## Candidates from crystals that contain aluminium with a target formation energy

Among 15 crystals that contain aluminium, a formation energy of -0.41 eV/atom (tolerance 0.10 eV/atom) is sought. Each candidate is calculated in turn with PBEsol using VASP. The mean atomic mass of each candidate is already known and is listed below.

```json
[
  {"candidate": "Li2AlRhO4", "structure": "P-3m1", "mean atomic mass (u)": 26.0},
  {"candidate": "AlGa3Sb3As", "structure": "R3m", "mean atomic mass (u)": 84.5},
  {"candidate": "AlIn2SbP2", "structure": "Imm2", "mean atomic mass (u)": 73.4},
  {"candidate": "ScAlCO", "structure": "R-3m", "mean atomic mass (u)": 25.0},
  {"candidate": "Nb3Al7Pt2", "structure": "Fmmm", "mean atomic mass (u)": 71.5},
  {"candidate": "AlGa5P4N2", "structure": "Cm", "mean atomic mass (u)": 44.0},
  {"candidate": "NbAlO4", "structure": "P2_1", "mean atomic mass (u)": 30.6},
  {"candidate": "AlGa3In4As8", "structure": "I-4m2", "mean atomic mass (u)": 80.9},
  {"candidate": "La3AlFe2O9", "structure": "Cmmm", "mean atomic mass (u)": 46.6},
  {"candidate": "Sc2AlGaN4", "structure": "Cm", "mean atomic mass (u)": 30.3},
  {"candidate": "LiZn2Al2", "structure": "P4/nmm", "mean atomic mass (u)": 38.3},
  {"candidate": "AlInGeSnO6", "structure": "R3", "mean atomic mass (u)": 42.9},
  {"candidate": "TaAl3Co6Ni2", "structure": "Pmm2", "mean atomic mass (u)": 61.1},
  {"candidate": "AlGaBi2", "structure": "P4/mmm", "mean atomic mass (u)": 128.7},
  {"candidate": "MnAlBi2O6", "structure": "R3", "mean atomic mass (u)": 59.6}
]
```

For crystals that contain aluminium, previous results link a higher mean atomic mass to a higher formation energy in most cases, which informs the next choice.

1. The search starts with La3AlFe2O9, which gives -2.79 eV/atom.
2. This is too low, so the next candidate has a higher mean atomic mass: AlGaBi2, with 128.7 u. It gives 0.17 eV/atom.
3. Too high. The next choice is AlGa3Sb3As, whose mean atomic mass is lower at 84.5 u. It yields -0.15 eV/atom.
4. To bring the value down, AlGa3In4As8 is taken next, with a lower mean atomic mass of 80.9 u. It gives -0.25 eV/atom.
5. Since the value is above the target, a candidate with a lower mean atomic mass follows: Nb3Al7Pt2, at 71.5 u. Result: -0.36 eV/atom.

This crystal meets the criterion, so no further candidates are checked.